## Picking a crystal by its density of states near the Fermi level from crystals that contain titanium

To find which of 11 crystals that contain titanium has a density of states near the Fermi level of 0.384 states/eV per atom, within 0.030 states/eV per atom, we run PBEsol calculations in GPAW 26.7.0 on one candidate at a time. From earlier calculations we already know the mean nearest-neighbour distance for each candidate:

```
candidate	mean nearest-neighbour distance (Å)
TiVB2 (P4/mmm)	2.1804
Ti2CrN3 (Immm)	2.0580
TiMo2SiC4 (P3m1)	1.9750
TiNbGe4 (F222)	2.6218
TiGe (P6_3/mmc)	2.5012
TiNbAl2 (Heusler)	2.7542
TiAlCo (P3m1)	2.4574
Zr2TiMoSi4 (Pm)	2.5194
TiV2C (Cmcm)	2.2066
ZrTi2MoSi4 (Pmmm)	2.5749
TiNb (R-3m)	2.7943
```

For crystals that contain titanium, earlier results suggest that the density of states near the Fermi level is mostly higher when the mean nearest-neighbour distance is larger. We let this guide the search. Candidate one is ZrTi2MoSi4, and its density of states near the Fermi level is 0.557 states/eV per atom. Since the value is too high, the next candidate has a smaller mean nearest-neighbour distance: TiAlCo with 2.4574 Å, giving 1.090 states/eV per atom. Against the rule of thumb, TiAlCo took us away from the target. The mean nearest-neighbour distance alone does not decide the result, so the search goes on. To come down, we choose TiMo2SiC4, whose mean nearest-neighbour distance is smaller, at 1.9750 Å. Its result is 0.241 states/eV per atom. A straight line through the last two results puts the target at a mean nearest-neighbour distance of about 2.0563 Å. Of the crystals left, Ti2CrN3 (2.0580 Å) comes nearest, and it gives 0.370 states/eV per atom. This is the crystal we were looking for.